Using HSEsol in VASP, we search for the thickness of a film with (11-20) faces at which CdPbTeSe (P3m1) has a band gap of 2.17 eV, to within 0.04 eV. Prior to these calculations, the structures were relaxed with PBEsol. Calculations are available only at 4.6, 6.9, 9.2 and 11.6 Å.

The calculation at 11.6 Å, the starting point, gives 1.70 eV. Because the first run, at the end of the range, produced a value below the target, the search continued on the only side left. The run at 9.2 Å gave 1.90 eV. Since the last step approached the target without reaching it, we go further, to 6.9 Å, and obtain 2.17 eV. This result lies within the tolerance, which ends the search after three runs.

In order of execution, the runs are as follows.

```
thickness (Å)  band gap (eV)
11.6                    1.70
9.2                     1.90
6.9                     2.17
```